We seek the thickness of a film with (001) faces at which Ga (Cmce) has a work function of 3.935 eV, within 0.006 eV. The answer comes from PBE calculations in SIESTA 5.4.2. The available settings are 4.6, 7, 9.3 and 11.6 Å. No others can be used.

At 4.6 Å, the first run yields 4.083 eV. The search started from an extreme setting. That run gave a value that was too high. All remaining settings therefore lie on one side. The next choice was 9.3 Å, which gave 3.953 eV. The direction was right, the step too short. A run at 11.6 Å goes further and gives 3.937 eV. The value falls within the tolerance. The search took three runs in all.